Finding the share of Ga replaced by Al that gives GaAs (zinc blende) a chosen volume per atom

The volume per atom of GaAs (zinc blende) is to be brought to 22.78 Å³, within 0.01 Å³, by varying the share of Ga replaced by Al. Each run is a PET-OMAD-S calculation in UPET 0.3.1. The accessible settings are limited to 0, 25, 50, 75 and 100 %.

First run: 50 %, giving 22.84 Å³. Since the value is too high and the direction is not yet known, the next run is at 75 %. It gives 22.87 Å³.

A linear estimate from the last two runs gives about 0 %. The next run uses the nearest setting, 0 %, and gives 22.72 Å³. Drawing a straight line through the last two results puts the target near 30 %. The run at 25 %, the nearest setting, gives 22.78 Å³. This lies within the tolerance of the target, so no further run is needed. Total: four runs.